For BN (wurtzite), we search for the biaxial strain in the (0001) plane that gives a volume per atom of 6.12 Å³, within 0.02 Å³. Each run uses PET-MAD-S 1.6 in UPET. We can run the calculations only at 0, +1, +2 and +3 %.

We start at +1 % and get 6.00 Å³.

With the value too low, we turn to +2 %, because stretching a crystal usually gives it more volume. This run gives 6.12 Å³.

That is within the tolerance, so no further runs are needed.